Among 14 point defects in crystals that contain tellurium, which one reaches a change in volume per atom of -0.60 %, within 0.10 %? Candidates are calculated one by one with PBEsol in the unnamed code.

Based on earlier calculations, the candidates have the following distance to the site's neighbours:

| candidate | crystal structure | defect | mean distance to neighbours (Å) |
|---|---|---|---|
| ZnTe | wurtzite | Pb-doped, cell of 36 atoms | 3.03 |
| MgCd3Te4 | R3m | 6.25% As | 2.59 |
| GaAgTe2 | I-42d | Zn-doped, cell of 32 atoms | 2.62 |
| AlAgTe2 | I-42d | S-doped, cell of 32 atoms | 2.43 |
| Zr5Te4 | I4/m | 4% Ta | 3.08 |
| Cd4HgTe5 | I-4 | In-doped, cell of 30 atoms | 2.86 |
| Cu2HgSiTe4 | I-42m | Bi-doped, cell of 32 atoms | 2.68 |
| Ga3Te4 | I4_1/amd | Ge-doped, cell of 28 atoms | 2.89 |
| MnGaCu2Te4 | I-4 | Sn-doped, cell of 32 atoms | 2.80 |
| Zn2CdTe3 | P6_3mc | Cu-doped, cell of 36 atoms | 2.57 |
| Zn2CdHgTe2Se2 | Pm | 25% Sb | 2.95 |
| InCuTe2 | I-42d | 5% Bi | 2.72 |
| Zn5Te4Se | R3m | Au-doped, cell of 40 atoms | 2.67 |
| Cd3TeSe2 | P3m1 | S-doped, cell of 54 atoms | 2.57 |

Earlier results for point defects in crystals that contain tellurium show that those with a larger distance to the site's neighbours mostly have a larger change in volume per atom, which helps guide the choice.

First up is In-doped Cd4HgTe5, which gives 1.20 %. To bring the value down, Zn-doped GaAgTe2 is next, as its distance to the site's neighbours is smaller (2.62 Å). The result is -0.55 %. Close enough: this is the crystal that was wanted.